# Biaxial strain in the (0001) plane and the volume per atom of AlBN2 (P3m1)

Calculations with r2SCAN in the unnamed plane-wave code were used to find at which biaxial strain in the (0001) plane the volume per atom of AlBN2 (P3m1) came to 8.573 Å³, within 0.040 Å³. No runs were possible at settings other than -3, -1.5, 0, +1.5 and +3 %.

A first run was made at 0 %, giving 8.159 Å³.

At this point the result was too low. It is known that stretching a crystal usually gives it more volume, so the search moved to +3 %. This gave 8.590 Å³. That value was close enough to 8.573 Å³, and the search stopped there, having taken two runs.